# ZrTe2 (CdI2 type): strain normal to the plane against biaxial strain in the (0001) plane

For ZrTe2 (CdI2 type), the strain normal to the plane should be 1.2 %, within 0.1 %. Which biaxial strain in the (0001) plane gives this? LDA calculations in SIESTA are used to find out. The available settings are -2, -1, +1 and +2 %, and no others.

First run: +1 %. Result: -0.6 %.

The current value is too low. Physics tells us that a crystal that is stretched in a plane usually gets thinner across it. This points to -2 %, which gives 1.2 %. The result is close enough to 1.2 %. The search ends after two runs.